**Search for a target surface energy in a set of films with (11-20) faces that contain nickel**

This brief records a search among 13 films with (11-20) faces that contain nickel for a surface energy of 2.02 J/m² (tolerance 0.05 J/m²). Each candidate is calculated in turn with LAMMPS at the EAM level.

Earlier calculations provide the mean nearest-neighbour distance for every candidate, as given in the following table.

<table>
<tr><th>candidate</th><th>crystal structure</th><th>film</th><th>mean nearest-neighbour distance (Å)</th></tr>
<tr><td>Ni2Pd(11-20)</td><td>P-3m1</td><td>3.9 Å</td><td>2.48</td></tr>
<tr><td>Co2Ni2Pt(11-20)</td><td>R3m</td><td>3.9 Å</td><td>2.47</td></tr>
<tr><td>CoNiCu(11-20)</td><td>P3m1</td><td>6.2 Å</td><td>2.47</td></tr>
<tr><td>NiCu(11-20)</td><td>R-3m</td><td>5.0 Å</td><td>2.49</td></tr>
<tr><td>NiPd(11-20)</td><td>WC type</td><td>8.0 Å</td><td>2.54</td></tr>
<tr><td>Al7Ni(11-20)</td><td>P-6m2</td><td>5.7 Å</td><td>2.65</td></tr>
<tr><td>Al2NiAg(11-20)</td><td>R3m</td><td>7.1 Å</td><td>2.62</td></tr>
<tr><td>FeCoNi(11-20)</td><td>P3m1</td><td>6.3 Å</td><td>2.46</td></tr>
<tr><td>Al3Ni(11-20)</td><td>R-3m</td><td>8.4 Å</td><td>2.54</td></tr>
<tr><td>CoNiPd(11-20)</td><td>P3m1</td><td>6.6 Å</td><td>2.49</td></tr>
<tr><td>AlNi(11-20)</td><td>R-3m</td><td>8.2 Å</td><td>2.47</td></tr>
<tr><td>Co2NiPd(11-20)</td><td>R-3m</td><td>5.1 Å</td><td>2.47</td></tr>
<tr><td>Fe3CoNiPt(11-20)</td><td>P3m1</td><td>7.9 Å</td><td>2.42</td></tr>
</table>

Previous calculations on films with (11-20) faces that contain nickel show that a lower surface energy is mostly found together with a larger mean nearest-neighbour distance. The next candidate is chosen with this in mind.

1. For the first candidate, AlNi(11-20), the surface energy comes out as 1.72 J/m².
2. The value lies below the target. Moving to a smaller mean nearest-neighbour distance, the next choice is Fe3CoNiPt(11-20) (mean nearest-neighbour distance: 2.42 Å), with the result 2.13 J/m².
3. The last value being too high, FeCoNi(11-20) follows, with a larger mean nearest-neighbour distance of 2.46 Å. It returns 2.03 J/m².

This crystal therefore meets the requirement, and the search concludes after three runs.